Among 10 crystals that contain gadolinium, a crystal with a density of 9.602 g/cm³, within 0.100 g/cm³, is sought. Calculations with PBE in the unnamed code are carried out for one candidate after another.

Known values of the mean atomic mass for the candidates are given in the following table.

```
candidate   structure  mean atomic mass (u)
GdCl         wurtzite                    96
Gd2O         I4_1/amd                   110
GdOsS3          P-6m2                    89
GdN          P6_3/mmc                    86
Gd3Ru          P6/mmm                   143
GdSn        CsCl type                   138
GdSi3      Cu3Au type                    60
GdO4           P6/mmm                    44
GdTaO2         P4/mmm                    93
GdN          wurtzite                    86
```

The choice was guided by earlier results for crystals that contain gadolinium, in which the density is mostly higher where the mean atomic mass is higher.

The calculation for the first candidate, GdN (P6_3/mmc), yields 7.860 g/cm³. A crystal with a higher mean atomic mass is required, as the last value is too low. Gd2O, whose mean atomic mass is 110 u, yields 8.649 g/cm³. The straight line through the two latest results indicates a mean atomic mass of about 139 u. Among those left, GdSn, at 138 u, is nearest. It yields 8.191 g/cm³. For GdSn, the value moves away from the target, which shows that the mean atomic mass is not the only factor. The search is continued nonetheless. Since the value is too low, a candidate with a higher mean atomic mass is chosen. Gd3Ru (143 u) gives 9.556 g/cm³. The target of 9.602 g/cm³ is matched within the tolerance by this crystal, and the search was closed after four runs.